The aim was to find the biaxial strain in the (10-10) plane at which the volume per atom of Zn3CdS4 (P3m1) came to 20.460 Å³, within 0.020 Å³. The runs used PET-MAD-S 1.6+D3(BJ) in UPET. Only a fixed set of settings was available for the simulations: -0.75, 0, +0.75 and +1.5 %.

The initial run was made at 0 % and gave 20.624 Å³.

With the current value too high, the search drew on a basic fact: stretching a crystal usually gives it more volume. Following it, the next run was made at -0.75 % and gave 20.466 Å³. The value was within the tolerance of the target, which ended the search after two runs.